Exercise: at which share of In replaced by Al does the density of In4Sb2AsP (Pm) reach 3.920 g/cm³, within 0.080 g/cm³? Calculations with PBE+D3 in CP2K answer this. The available settings are limited to 0, 37.5, 62.5, 87.5 and 100 %.

The first run, at 37.5 %, gives 4.833 g/cm³.

The value is above the target, but one point gives no direction. A second run at 87.5 % gives 3.966 g/cm³.

Close enough to 3.920 g/cm³, within the tolerance. Done.